### Reaching a set volume per atom in Re2PbO6 (R-3m) by changing the strain along [0001] under uniaxial stress

Target: a volume per atom of 13.027 Å³ for Re2PbO6 (R-3m), with a tolerance of 0.030 Å³. We vary the strain along [0001] under uniaxial stress and calculate each case with PET-MAD-S 1.6 in UPET. The settings we can actually compute are -2.4, -1.2, 0, +1.2 and +2.4 %, and no others.

We start at 0 % and get 12.896 Å³.

We are too low at the moment. We know that stretching a crystal usually gives it more volume. That points to +1.2 %, which gives 13.040 Å³.

That is within the tolerance, so the search stops here.